Which of these 12 crystals that contain scandium has an entropy at 298 K of 18 J/(K·mol of atoms), within 1 J/(K·mol of atoms)? We calculate the entropy at 298 K one candidate at a time with PBEsol in VASP.

We already have the mean atomic mass of each candidate, shown below.

```
candidate      structure  mean atomic mass (u)
MgScAg2          Heusler                    71
ScAlO3               R3c                    24
ScAlAu2          Heusler                   116
NaScS2              R-3m                    33
Sc2AlN3           I4/mmm                    26
ScInAg2          Heusler                    94
NaScSe2             R-3m                    56
ScAlN2              C2/m                    25
ScAuSi      half-Heusler                    90
ScAl3         Cu3Au type                    31
ScAl3Ir4           Im-3m                   112
ScHfNi4Si4          Cmmm                    57
```

Earlier results for crystals that contain scandium show that those with a higher mean atomic mass mostly have a higher entropy at 298 K. We use this to choose the next candidate. For ScAl3, the first candidate, the entropy at 298 K is 23 J/(K·mol of atoms). Above the target, so a lower mean atomic mass is next: ScAlO3 with 24 u. Result: 14 J/(K·mol of atoms). A linear estimate through the last two points suggests a mean atomic mass near 27 u. Sc2AlN3, with 26 u, is the nearest candidate left, and it gives 15 J/(K·mol of atoms). Look at the interval first. The rule and the results put the wanted mean atomic mass between 26 u and 31 u. Then look at what is still untried: none of it lands in that interval. That leaves Sc2AlN3 as the closest result, at 15 J/(K·mol of atoms), after three runs.